The aim here is to find the pressure at which the birefringence of Li2TaSbO6 (R3) reaches 0.054, within 0.001. Calculations with PBE in VASP 6.6.1 provide the answer. Because runs can only be performed at 0, 3, 6, 9 and 12 GPa, the question comes down to choosing among these settings.

To begin with, a run at 9 GPa gives 0.048.

This result is below the target, and one run alone cannot show which way the setting should move, so the next run is made at 3 GPa, giving 0.054.

That falls inside the tolerance, which brings the search to a close.